In this example we ask at which share of Si replaced by Sn the lattice parameter a of SiO2 (Fd-3m) reaches 8.350 Å, within 0.070 Å. We answer the question with calculations using PBEsol in VASP. In the present case, a calculation can be run at 0, 50, 75 and 100 % only.

We begin at 50 % and obtain 8.132 Å. The result falls short of the target. With only one point, the right direction is unknown, so a second calculation follows at 100 %. It gives 8.845 Å.

The last two runs define a straight line, which crosses the target at approximately 65 %. At the nearest available setting, 75 %, we obtain 8.477 Å. This search finds no suitable setting. The target of 8.350 Å lies between the results of the neighbouring settings 50 % and 75 %, and both are outside the tolerance. The result of 75 %, 8.477 Å, is the closer one. If we draw a straight line between the two results, it reaches the target at about 66 %.

To close this part, the runs are shown once more in a single table, in the order in which they were done.

```
share replaced (%),a (Å)
50,8.132
100,8.845
75,8.477
```